Among 9 crystals of space group P-6m2, we seek one whose maximum zone-centre phonon frequency without LO shift is 312 cm⁻¹, within 4 cm⁻¹. Calculations with r2SCAN in VASP check the candidates one at a time.

The bulk modulus of every candidate is already known from earlier calculations. Here they are.

| candidate | bulk modulus (GPa) |
|---|---|
| BaAlSi | 51.60 |
| BaAlGa | 40.23 |
| CsSn2AsBr2 | 30.06 |
| KSnPBr2 | 31.07 |
| BaAlSn | 41.07 |
| KHfPBr2 | 42.29 |
| BaAlGe | 47.85 |
| KPb2PCl2 | 34.81 |
| BaAlPb | 34.77 |

A rule of thumb guides the next pick. In earlier results for crystals of space group P-6m2, those with a higher bulk modulus mostly have a higher maximum zone-centre phonon frequency without LO shift. For BaAlSi, the first candidate, the maximum zone-centre phonon frequency without LO shift is 417 cm⁻¹. Too high. BaAlSn has a lower bulk modulus, namely 41.07 GPa, so it comes next. It gives 311 cm⁻¹. That is close enough to 312 cm⁻¹. The search among the crystals ends here.